Locating a crystal with a specified maximum zone-centre phonon frequency without LO shift among crystals that contain indium

Among 12 crystals that contain indium, a crystal with a maximum zone-centre phonon frequency without LO shift of 611.1 cm⁻¹, within 20.0 cm⁻¹, was sought. Candidates were calculated one after another with MACE-MPA-0 in MACE.

The mean atomic mass of each candidate was already known and is listed in the following table.

| candidate | structure | mean atomic mass (u) |
|---|---|---|
| AlInBiAs | P3m1 | 106.43 |
| In3CuAg2Au9 | P3m1 | 159.77 |
| Al4InBN6 | Cm | 26.47 |
| TaInGe2O6 | P4/mmm | 53.70 |
| Al2In4PN5 | P3m1 | 51.19 |
| Al3In2As4P | Cm | 64.12 |
| BaHfIn2O6 | P4/mmm | 64.15 |
| AlGa4InP6 | R3 | 50.54 |
| In4As3P | Pmm2 | 89.38 |
| AlInBN3 | P3m1 | 32.44 |
| GaIn4As2P3 | R3m | 77.18 |
| In6SiS | P-6m2 | 93.63 |

For crystals that contain indium, a higher mean atomic mass had mostly coincided with a lower maximum zone-centre phonon frequency without LO shift in earlier results, so candidates were selected with this in mind.

The search began with TaInGe2O6, which gave 772.9 cm⁻¹. As the result lay above the target, GaIn4As2P3 was taken next for its higher mean atomic mass of 77.18 u, and it gave 328.8 cm⁻¹. A straight line through the last two results placed the target at a mean atomic mass of about 62.25 u. Of the remaining candidates, Al3In2As4P came nearest, with 64.12 u, and gave 404.2 cm⁻¹. The closest value obtained was 772.9 cm⁻¹, for TaInGe2O6. The results up to that point, read together with the rule used to choose candidates, indicated that the wanted crystal would have a mean atomic mass between 53.70 u and 64.12 u. Because no remaining candidate had a mean atomic mass within that range, the search was concluded after three runs without a match.